Among 10 crystals of three elements, I looked for one with a transverse speed of sound of 5.04 km/s, give or take 0.07 km/s. Each candidate was calculated separately with PET-OMat-S in UPET.

The table below lists the mean nearest-neighbour distance of each candidate, as known from earlier calculations.

<table>
<tr><th>candidate</th><th>structure</th><th>mean nearest-neighbour distance (Å)</th></tr>
<tr><td>InBP2</td><td>P-4m2</td><td>2.184</td></tr>
<tr><td>NbCrN2</td><td>Imma</td><td>2.110</td></tr>
<tr><td>ZrV2C3</td><td>I4/mmm</td><td>2.060</td></tr>
<tr><td>Zn4Al5Au</td><td>Cm</td><td>2.620</td></tr>
<tr><td>ErZrHf2</td><td>Pmm2</td><td>3.189</td></tr>
<tr><td>ScIn2N3</td><td>P3m1</td><td>2.147</td></tr>
<tr><td>HfTi5Ge4</td><td>P4/m</td><td>2.621</td></tr>
<tr><td>GeSn2Pb3</td><td>P3m1</td><td>2.842</td></tr>
<tr><td>VGaC2</td><td>P6_3mc</td><td>1.927</td></tr>
<tr><td>SrSnS2</td><td>P2_1/c</td><td>2.754</td></tr>
</table>

For crystals of three elements, earlier results suggest that those with a larger mean nearest-neighbour distance mostly have a lower transverse speed of sound. That helps narrow down which candidate to try.

HfTi5Ge4 comes first, at 3.48 km/s.

Too low. Moving to a smaller mean nearest-neighbour distance, the next candidate is ZrV2C3 (2.060 Å), which gives 5.07 km/s.

This one meets the target of 5.04 km/s, so the search ends here after two runs.